Here the target is a mean nearest-neighbour distance of 2.426 Å for Co2NiPtGe8 (C2/m), within 0.001 Å, and the quantity we vary is the biaxial strain in the (001) plane. Calculations are done with PBEsol in VASP 6.6.1. Keep in mind that calculations are available only at -0.8, 0, +0.8 and +1.6 %, so the answer has to be one of these settings.

The calculation at −0.8 % comes out at 2.418 Å. So far the result is too low. Recall that stretching a crystal usually moves its atoms apart. Following that, we try +0.8 % next and obtain 2.432 Å. Drawing a straight line through the last two results, we expect the target at about +0.11 %. The nearest setting we can use is 0 %, and it gives 2.426 Å. That is close enough to the target of 2.426 Å, and the search ends after three runs.